Setting biaxial strain in the (0001) plane for a target c-axis lattice thermal conductivity at 300 K in SiO2 (P3_221)

This entry seeks the biaxial strain in the (0001) plane at which SiO2 (P3_221) has a c-axis lattice thermal conductivity at 300 K of 11.03 W/(m K). A deviation of 0.30 W/(m K) is accepted. The runs use PBEsol in the unnamed code. Runs are available only at the following settings: -2, -1, 0, +1 and +2 %.

The search starts at +1 %. The value there is 5.86 W/(m K). The target is higher. With one run only, the way to go is unclear. The next run is at 0 %. It gives 7.42 W/(m K).

Drawing a straight line through the last two results gives about -2.3 %. The closest setting available is -2 %. It yields 10.90 W/(m K). The result matches the target of 11.03 W/(m K) within the tolerance. The search stops after three runs.